This page records a search for the biaxial strain in the (001) plane that gives VWC2 (Pmm2) a mean nearest-neighbour distance of 2.1770 Å, within 0.0007 Å. All runs were made with optB88-vdW in VASP 6.6.1. Runs can be performed at the following settings only: 0, +1, +2 and +3 %.

The first run is made at 0 %, and 2.1580 Å is obtained. It is known that stretching a crystal usually moves its atoms apart. With the current value too low, the search was therefore moved to +2 %, which gave 2.1748 Å. The search is continued in the same direction, to +3 %. This gives 2.1784 Å. Since no setting lies between +2 % and +3 %, and neither of their results is within the tolerance of the target, the search stops here. The target of 2.1770 Å is bracketed by the two results. The closest result is 2.1784 Å, at +3 %, and a straight-line estimate gives about +2.6 % for 2.1770 Å.

For reference, all runs are collected below in the order in which they were made.

<table>
<tr><th>strain (%)</th><th>mean nearest-neighbour distance (Å)</th></tr>
<tr><td>0</td><td>2.1580</td></tr>
<tr><td>2</td><td>2.1748</td></tr>
<tr><td>3</td><td>2.1784</td></tr>
</table>